The task is to find, among 10 crystals that contain aluminium, one with a band gap of 2.517 eV, within 0.100 eV. Candidates are calculated one after another with rev-vdW-DF2 in Quantum ESPRESSO. Earlier calculations provide the formation energy of all candidates, listed here.

```
candidate       formation energy (eV/atom)
NaAlBrN (R3m)                      −0.2061
InAlN2 (Pmma)                      −0.2370
AlB7N8 (Amm2)                      −1.1625
Al2TeSe2 (R3m)                     −0.6294
Al2PCl (P3m1)                      −0.3579
AlBN2 (P-62m)                      −1.0182
AlBPN (P-6m2)                       1.1582
AlTlBr4 (C2/m)                     −1.1993
AlB3N4 (Imm2)                      −0.9607
AlB2N3 (R-3c)                      −1.1257
```

We can use a trend from earlier results for crystals that contain aluminium: those with a higher formation energy mostly show a smaller band gap.

Starting with NaAlBrN, we obtain 0.000 eV. The result lies below the target, so we pick AlTlBr4, whose formation energy of −1.1993 eV/atom is lower. Its result is 2.486 eV. This crystal meets the target within the tolerance, and no further candidates need to be checked.